Screening crystals that contain selenium for a given effective hole mass

Here is how I searched 8 crystals that contain selenium for an effective hole mass of 0.398 mₑ, to within 0.010 mₑ. Each candidate was calculated separately with r2SCAN in the unnamed plane-wave code.

Here is the band gap for each candidate, taken from earlier calculations:

| candidate | structure | band gap (eV) |
|---|---|---|
| PbSe | rock salt | 0.665 |
| ZnCd4Te4Se | I-4m2 | 1.099 |
| Pb6SeS5 | P-6m2 | 1.597 |
| LaLuSe3 | Pnma | 2.211 |
| ZnAg2GeTe2Se2 | P1 | 0.544 |
| Pb4Te2SeS | P4/mmm | 0.315 |
| Zn3Hg2Se5 | Imm2 | 0.604 |
| Mg6Se5S | P-62m | 3.242 |

I chose with one rule in mind: for crystals that contain selenium, earlier results show the band gap and the effective hole mass mostly rise together, so a larger band gap points to a larger effective hole mass.

I started with ZnAg2GeTe2Se2, whose effective hole mass came out at 0.170 mₑ. Too low. Next I took Pb6SeS5, whose band gap is larger (1.597 eV), and got 0.299 mₑ. A straight line through the last two results puts the target at a band gap of about 2.405 eV. Of the crystals left, LaLuSe3 comes nearest (2.211 eV), and it gave 0.421 mₑ. I've now made three runs in total and found no crystal that fits. Given the rule I followed in choosing candidates, the results point to a band gap somewhere from 1.597 eV to 2.211 eV, yet no remaining candidate sits in that interval. LaLuSe3 came nearest, with 0.421 mₑ.